At which strain along [110] under uniaxial stress does the mean nearest-neighbour distance of Al2SbP (P-4m2) reach 2.472 Å, to within 0.001 Å? Calculations with PET-OMat-S+D3(BJ) in UPET answer the question. The available runs cover -1.2, 0, +1.2 and +2.4 % and nothing in between.

A first run at 0 % returns 2.464 Å.
So far the result is too low, and stretching a crystal usually moves its atoms apart. That points the search toward +1.2 %, where the value becomes 2.468 Å.
A linear estimate based on the last two runs lands at about +2.4 %, so the next run uses +2.4 %, the nearest available setting. It gives 2.472 Å.
This lies close enough to the target to end the search.